## Finding the biaxial strain in the (001) plane that gives Zn2TeSe (P-4m2) a chosen volume per atom

At which biaxial strain in the (001) plane does the volume per atom of Zn2TeSe (P-4m2) reach 24.483 Å³, within 0.040 Å³? Calculations with r2SCAN+D4 in VASP 6.6.1 answer this. Runs can be made at -3.6, -2.4, -1.2 and 0 % only.

The first run, at 0 %, gives 25.293 Å³. The result so far was too high. Since stretching a crystal usually gives it more volume, the next run used -1.2 %. It gave 25.034 Å³. A linear estimate from the last two runs puts the target near -3.8 %. The closest setting is -3.6 %, which gives 24.456 Å³. The result lies within the tolerance. No further runs were needed.